The task is to identify, from 11 crystals of three elements, a crystal whose density equals 3.9 g/cm³ within 0.3 g/cm³. I proceed candidate by candidate, calculating the density with PET-OMAD-S in UPET.

The candidates and their known mean atomic masses are as follows.

| candidate | structure | mean atomic mass (u) |
|---|---|---|
| PbBi2Te4 | I-4m2 | 162.22 |
| Zr3Hf4N7 | R-3m | 77.55 |
| WSnO5 | Amm2 | 54.65 |
| TiPtSi | Pnma | 90.34 |
| CaCuPt4 | Cmmm | 147.32 |
| WMoO6 | Imma | 46.97 |
| AlGa3Sb4 | Amm2 | 90.40 |
| Zr2SN2 | P6_3/mmc | 48.50 |
| K4PBr | R-3m | 44.54 |
| AlGa5P6 | P3m1 | 46.79 |
| AlGa5P6 | C222 | 46.79 |

In earlier results for crystals of three elements, the mean atomic mass and the density have mostly risen together, a higher mean atomic mass going with a higher density. I follow this trend in picking the next candidate. A first calculation, for CaCuPt4, gives 14.3 g/cm³. As the value is too high, I went on to K4PBr, whose mean atomic mass of 44.54 u is lower. The calculation gives 1.9 g/cm³. From the last two results, a linear estimate gives a mean atomic mass of about 61.12 u for the target. The candidate left with the closest mean atomic mass is WSnO5 (54.65 u), and it gives 6.5 g/cm³. On a linear estimate, the target corresponds to a mean atomic mass of about 48.94 u. Among the candidates not yet tried, Zr2SN2 is closest with 48.50 u. Its result is 5.7 g/cm³. Since the value exceeds the target, the next candidate should have a lower mean atomic mass. I chose AlGa5P6 (P3m1) (46.79 u) and obtained 3.9 g/cm³. The search is over: this is the crystal that meets the target of 3.9 g/cm³.